Calculations with SevenNet-0 in SevenNet are used to find which of 13 crystals of space group P3m1 that contain sulfur has a Young's modulus of 43.0 GPa to within 2.0 GPa, treating one candidate at a time.

The table below lists the mean nearest-neighbour distance of each candidate, as obtained in earlier calculations.

| candidate | mean nearest-neighbour distance (Å) |
|---|---|
| NaCoCuS2 | 2.392 |
| Hg2SeS | 2.631 |
| Mg3HgS4 | 2.484 |
| Cd6TeSeS4 | 2.606 |
| Cd7HgTe2S6 | 2.607 |
| Mg2ZnCd3Se2S4 | 2.504 |
| Mg2TeS | 2.579 |
| Zn2SeS | 2.395 |
| Mn5HgSe2S4 | 2.467 |
| Zn3BeS4 | 2.268 |
| CdSiCS | 2.090 |
| Cd5HgSe2S4 | 2.595 |
| ScAgS2 | 2.533 |

For crystals of space group P3m1 that contain sulfur, the Young's modulus is mostly lower where the mean nearest-neighbour distance is larger, according to earlier results. This relation informs the selection. Beginning with Cd5HgSe2S4, the calculation yields a Young's modulus of 37.7 GPa. Since the value falls short of the target, the next candidate should have a smaller mean nearest-neighbour distance. The calculation for ScAgS2, whose mean nearest-neighbour distance is 2.533 Å, gives 45.4 GPa. The straight line defined by the two most recent results reaches the target at a mean nearest-neighbour distance near 2.552 Å. Accordingly, Mg2TeS is calculated next, its mean nearest-neighbour distance of 2.579 Å being the closest among those left. The result is 42.5 GPa. The result matches the target of 43.0 GPa within the tolerance, so this crystal is the one sought, found after three runs.